At which biaxial strain in the (0001) plane does Ag (hcp) reach a mean nearest-neighbour distance of 2.7833 Å, within 0.0040 Å? Runs with revPBE+D3(BJ) in CP2K answer this. We can compute at -3, -2, -1 and 0 %, and at no setting in between.

At 0 % the result is 2.8655 Å.

As stretching a crystal usually moves its atoms apart, a value that is too high calls for a step toward -2 %. That run gives 2.8117 Å.

A straight line through the last two runs reaches the target near -3.1 %. Nearest available setting -3 % gives 2.7831 Å.

That meets the target of 2.7833 Å within tolerance. Search closed after three runs.